This search looks for the strain along [0001] under uniaxial stress that gives TaMoN2 (P3m1) a mean nearest-neighbour distance of 2.1689 Å, within 0.0004 Å. All runs use PET-OMAD-S in UPET 0.3.1. The available settings are -1, -0.5, 0, +0.5 and +1 %, and no others can be run.

We start at 0 % and get 2.1697 Å.

Running -0.5 % next gives 2.1676 Å. The choice of side comes from the fact that stretching a crystal usually moves its atoms apart, and the value before it was too high.

So the target of 2.1689 Å is bracketed by two neighbouring settings, -0.5 % and 0 %, without either being close enough. The closest result is 2.1697 Å, for 0 %. A linear estimate between the two puts the crossing at about -0.19 %.